Tuning the lattice parameter c of HfO2 (P4_2/nmc) by pressure

For HfO2 (P4_2/nmc), the question is which pressure gives a lattice parameter c of 4.9989 Å, with a tolerance of 0.0050 Å. The runs use LDA in Quantum ESPRESSO 7.5. Calculations are available only at 0, 3, 6, 9 and 12 GPa.

At 0 GPa, the first calculation gives 5.0815 Å. So far the value is too high. It is known that pressure usually shortens the lattice parameters, and this points to 3 GPa as the next setting. The calculation there gives 5.0511 Å. On a straight line through the last two runs, the target falls at roughly 8.2 GPa. The next run is therefore at 9 GPa, which gives 4.9982 Å. That is close enough to the target of 4.9989 Å, and the search stops here.